## Screening crystals of two elements for a chosen longitudinal speed of sound

Our task is to find, among 10 crystals of two elements, a crystal whose longitudinal speed of sound equals 6.9 km/s within 0.2 km/s. Calculations with PBE in the unnamed code are carried out for one candidate at a time.

Earlier work has established the mean nearest-neighbour distance of all candidates. The values are as follows.

```
candidate,structure,mean nearest-neighbour distance (Å)
FeAs2,Pnnm,2.361
MgAg,CsCl type,2.889
NbIr3,Cu3Au type,2.773
MnSi2,I4/mcm,2.410
SnP,rock salt,2.796
CdO,rock salt,2.384
CaCu5,P6/mmm,2.581
TaW3,R-3m,2.778
LuGa3,Cu3Au type,2.980
Ge3C5,P-43m,1.783
```

For crystals of two elements, earlier results indicate that the longitudinal speed of sound is mostly lower where the mean nearest-neighbour distance is larger. The choice of candidate is guided accordingly. The search starts at CaCu5, whose calculated longitudinal speed of sound is 4.8 km/s. As the result is too low, we proceed to FeAs2, whose mean nearest-neighbour distance of 2.361 Å is smaller. The calculation gives 6.2 km/s. Since the value is too low, the next candidate should have a smaller mean nearest-neighbour distance. We choose Ge3C5 (1.783 Å), which gives 8.9 km/s. Consider what the calculations have established. By the guiding rule and the values already obtained, the sought crystal ought to have a mean nearest-neighbour distance lying between 1.783 Å and 2.361 Å. Among the candidates not yet examined, none does. The search therefore finds no crystal, and the nearest result remains 6.2 km/s for FeAs2.